To find a crystal with an ionisation energy of 5.43 eV (within 0.04 eV) among 12 films with (11-20) faces, I ran revPBE+D3(BJ) calculations in CP2K, one candidate after another. For the geometries, I used structures that had been relaxed with PBEsol beforehand. Earlier calculations already give us the band gap for every candidate, listed here:

| candidate | crystal structure | film | band gap (eV) |
|---|---|---|---|
| ZnSiN2(11-20) | P3m1 | 4.6 Å | 1.187 |
| AlGaSbP(11-20) | R3m | 8.2 Å | 0.981 |
| LaLuCO(11-20) | R3m | 3.6 Å | 0.416 |
| AlGa2In2P5(11-20) | R3m | 4.0 Å | 2.011 |
| Al5SbAs4(11-20) | R3m | 4.1 Å | 1.847 |
| MgO(11-20) | wurtzite | 5.0 Å | 2.731 |
| InGaZnO4(11-20) | R3m | 5.0 Å | 1.262 |
| CdTe(11-20) | wurtzite | 4.6 Å | 2.632 |
| GaIn3AsN3(11-20) | P3m1 | 5.4 Å | 0.177 |
| GaAlAs2(11-20) | R3m | 8.0 Å | 1.105 |
| AlCuTe2(11-20) | P3m1 | 6.4 Å | 0.234 |
| NaBiS2(11-20) | R-3m | 16.1 Å | 1.551 |

For films with (11-20) faces, previous results suggest that where the band gap is larger, the ionisation energy is mostly higher too. I let that guide the search.

1. InGaZnO4(11-20) was calculated first and gave an ionisation energy of 5.70 eV.
2. That is too high, so the next candidate had a smaller band gap: AlGaSbP(11-20), at 0.981 eV. It gave 5.01 eV.
3. Drawing a straight line through the two latest results gives about 1.152 eV for the band gap. ZnSiN2(11-20), at 1.187 eV, is the nearest of the remaining crystals, and its result was 5.44 eV.

So this is the crystal in question, and the search ended after three runs.